We look for a band gap of 0.9 eV, within 0.1 eV, among 13 films that contain mercury, calculating one candidate at a time with LDA in VASP 6.6.1. Each candidate's mean nearest-neighbour distance is known from earlier calculations and is shown below.

| candidate | crystal structure | film | mean nearest-neighbour distance (Å) |
|---|---|---|---|
| In2Hg3Pd5(110) | – | 11 Å, In at the surface | 2.79 |
| Ag2HgSiTe4(100) | I-42m | 12.4 Å | 2.58 |
| Zn2Hg3Pd5(110) | – | 11 Å, Zn at the surface | 2.68 |
| Fe2Hg3Pd5(110) | – | 11 Å, Fe at the surface | 2.66 |
| HgZnTe2(11-20) | R3m | 8.8 Å | 2.62 |
| HgCdTe2(11-20) | P3m1 | 6.8 Å | 2.74 |
| Hg2AsI(11-20) | R3m | 4.5 Å | 2.58 |
| CdHgTeS(11-20) | P3m1 | 6.5 Å | 2.53 |
| ZnCdHgS3(010) | Imm2 | 5.9 Å | 2.38 |
| CdHgAsI(11-20) | R3m | 6.7 Å | 2.60 |
| MgHgS2(11-20) | R3m | 8.1 Å | 2.40 |
| LiHg3(0001) | P6_3/mmc | 7.1 Å | 3.01 |
| ZnCd2Hg3Te6(010) | Cm | 13.5 Å | 2.69 |

In earlier results for films that contain mercury, the band gap mostly falls as the mean nearest-neighbour distance rises, so a larger mean nearest-neighbour distance points to a smaller band gap. This guides our choice. We start with ZnCdHgS3(010). Its band gap comes out as 1.3 eV. To come down, we choose CdHgTeS(11-20), whose mean nearest-neighbour distance is larger, at 2.53 Å. Its result is 1.3 eV. Too high. We pick a crystal with a larger mean nearest-neighbour distance, HgZnTe2(11-20) (2.62 Å), and get 1.1 eV. Draw a straight line through the last two results: it reaches the target at a mean nearest-neighbour distance of about 2.71 Å. Among those left, ZnCd2Hg3Te6(010) with 2.69 Å is nearest. Its result is 0.8 eV. This is the crystal we were looking for.